Target: a minimum optical phonon frequency of 130 cm⁻¹ ± 1 cm⁻¹ for MgAuSn (half-Heusler). Runs with PBE in VASP vary the pressure until the target is met. Runs are possible only at 0, 1.5, 3, 4.5 and 6 GPa.

We start at 3 GPa and get 136 cm⁻¹. The value is too high. To learn which way it moves, we run at 6 GPa as well and obtain 145 cm⁻¹. A linear estimate places the target at about 1.0 GPa. Since 1.5 GPa is the nearest available setting, the next run uses it and gives 130 cm⁻¹. That is within the tolerance. The search ends after three runs.